Pressure as a control on the lattice parameter c of AlB3N4 (C2/m)

For AlB3N4 (C2/m), we search for the pressure that yields a lattice parameter c of 4.452 Å within 0.002 Å, running PBE+D3(BJ) calculations in VASP 6.6.1. We restrict the runs to 0, 2, 4 and 6 GPa, and no intermediate settings are computed.

A first run at 6 GPa returns 4.437 Å. The value so far is too low. Since pressure usually shortens the lattice parameters, the search moves to 4 GPa, which gives 4.446 Å. The linear estimate from the last two runs points to about 2.7 GPa. We run the nearest available setting, 2 GPa, and obtain 4.457 Å. No available setting meets the target. The target of 4.452 Å lies between the results for 2 GPa and 4 GPa, which are neighbours, and 2 GPa comes closest with 4.457 Å. Linear interpolation between them places the target near 2.9 GPa.